**Selection among crystals of space group P3m1 by mean nearest-neighbour distance**

The target is a mean nearest-neighbour distance of 2.22 Å, with a tolerance of 0.02 Å, and the candidates are 11 crystals of space group P3m1. Their mean nearest-neighbour distance is calculated individually with PBE in VASP.

The table below gives the known mean atomic mass of every candidate.

| candidate | mean atomic mass (u) |
|---|---|
| Mg3Cd3Se2S4 | 58.03 |
| Ba2SrTi3O9 | 43.32 |
| HfTaNb4N6 | 67.93 |
| GaInO2 | 54.14 |
| Al2Ga3In3N8 | 44.98 |
| AlInBiAs | 106.43 |
| Al3In3PN5 | 43.87 |
| Ca2PH | 28.03 |
| TiNb3C2N2 | 47.33 |
| NiCu2Ir | 94.50 |
| Ga2Cu9Au | 75.69 |

Earlier results for crystals of space group P3m1 show that those with a higher mean atomic mass mostly have a larger mean nearest-neighbour distance. This guides the choice of the next candidate. The first calculation, for AlInBiAs, yields a mean nearest-neighbour distance of 2.68 Å. The result exceeds the target. The next candidate is therefore HfTaNb4N6, whose mean atomic mass is lower at 67.93 u. Its result is 2.21 Å. The crystal sought has thereby been found, after two runs in total.